The task: find the pressure that gives In (I4/mmm) a c-axis Drude plasma energy of 10.05 eV, within 0.03 eV. We calculate with PBE in FLEUR MaX-R8.1. The runs exist for 0, 1, 2, 3 and 4 GPa, and for no other settings.

The first run, at 0 GPa, gives 9.86 eV. With the first run placed at the extreme end of the range and its result too low, the search could only move in one direction. 1 GPa was therefore tried next, giving 10.04 eV. That is close enough to 10.05 eV, and we stop here after two runs.